Finding the biaxial strain in the (11-20) plane that gives TaNbC (P-3m1) a target in-plane stress

For TaNbC (P-3m1) we ask which biaxial strain in the (11-20) plane gives an in-plane stress of 3.297 GPa within 0.700 GPa. The answer comes from a series of PET-OMat-S calculations carried out in UPET. We can only run the calculation at the following settings: -1.5, -0.75, +0.75 and +1.5 %.

The starting run at -0.75 % comes out at -3.500 GPa. At this point the value is too low. Recall that more stretching needs more tensile stress. Following this, we move to +1.5 %, which gives 6.599 GPa. Fitting a straight line through the last two results gives about +0.76 %. The next run is at +0.75 %, as close as we can get, and it gives 3.444 GPa. That is within the tolerance, and the search ends here.